The biaxial strain in the (0001) plane at which the mean nearest-neighbour distance of NaBiS2 (R-3m) reaches 2.857 Å, within 0.001 Å, was determined by calculations with PBEsol in VASP. The answer has to be looked for among -1.6, -0.8, 0, +0.8 and +1.6 %, since runs are possible at these settings only.

The first run, at 0 %, gave 2.841 Å.

It is known that stretching a crystal usually moves its atoms apart. With the current value too low, the search was therefore moved to +1.6 %, where 2.856 Å was found.

This lies within the tolerance, and the search was stopped after two runs.